## Tuning the band gap of HfTiO4 (Pmn2_1) by pressure

Using VASP with PBE, we change the pressure for HfTiO4 (Pmn2_1) until its band gap lies within 0.020 eV of 2.150 eV. No setting other than 0, 5, 10 and 20 GPa can be run.

The first run, at 0 GPa, gives 2.101 eV. Since the first run, at an extreme setting, came out too low, the search can only move in one direction. 10 GPa is next and yields 2.221 eV.

From a straight line through the last two points, the target lies at about 4.1 GPa. At 5 GPa, the nearest available setting, the run gives 2.160 eV. The result is close enough to 2.150 eV, and the search ends here.